Selection from crystals that contain silver on the basis of volume per atom

The task is to find which of 8 crystals that contain silver has a volume per atom of 23.5 Å³, to within 0.4 Å³. The volume per atom is calculated for one candidate at a time with PBEsol in VASP.

For guidance, the mean atomic mass of each candidate, already known, is tabulated below.

| candidate | structure | mean atomic mass (u) |
|---|---|---|
| Ag4Bi3Sb | P-6m2 | 147.52 |
| Ag5Pb2O6 | P-31m | 80.75 |
| InAgAu4Sn6 | P3m1 | 143.57 |
| Ag3PbP7 | P2_1/m | 67.97 |
| Eu2CuAgSb2 | P-6m2 | 119.81 |
| Ag3AsS4 | I-42m | 65.85 |
| YAlAg2H8 | I-4 | 28.31 |
| Ag5Pt3 | Pm | 140.57 |

Among crystals that contain silver, a higher mean atomic mass has generally gone with a larger volume per atom in earlier results, and the search is steered accordingly. The first calculation, for YAlAg2H8, yields 9.8 Å³. Next comes InAgAu4Sn6, chosen for its higher mean atomic mass of 143.57 u because the last result was too low, and it yields 23.5 Å³. This crystal meets the requirement, and no further candidates need checking.